This section asks one question. What strain along [11-20] under uniaxial stress gives Sc4InN5 (R-3m) a uniaxial stress of -2.697 GPa, within 0.600 GPa? Runs with PBEsol in VASP settle it. We can compute results at -1.5, -0.75, +0.75 and +1.5 %, and at no other setting.

First, a run at +1.5 %. It gives 5.310 GPa. The value so far is too high. It is known that more stretching needs more tensile stress. The next run therefore used -0.75 % and gave -2.827 GPa. This matches the target within the tolerance, so the search ends after two runs.